Search for a target minimum direct gap among crystals of three elements

The question is which of 12 crystals of three elements has a minimum direct gap within 0.1 eV of 2.1 eV. PBEsol calculations in SIESTA are done for one candidate at a time. All structures used here had previously been relaxed with HSE06. For all candidates the mean atomic mass is known in advance. The values are:

```
candidate  structure  mean atomic mass (u)
Si3GeC2       Cmc2_1                    30
CdCN2           R-3m                    38
SrCaF4        P4/mmm                    34
BaMoO4        I4_1/a                    50
ZrSnS4         P-4m2                    56
RhSbS          P2_13                    86
Cu2SiS3       Cmc2_1                    42
YNbO4         I4_1/a                    41
BaNiO2          Cmcm                    57
AgInTe2        I-42d                   119
Sr3Al2O6      I4/mmm                    38
HfCu2Se3        C2/m                    90
```

For crystals of three elements, earlier results indicate that the minimum direct gap is mostly smaller when the mean atomic mass is higher. This rule guided the next choice. The first candidate is Cu2SiS3, with a minimum direct gap of 1.7 eV. The value is below the target, and Sr3Al2O6, with a lower mean atomic mass of 38 u, is tried next. It gives 2.1 eV. The search ends here, as this crystal fits the target. In total, two runs were made.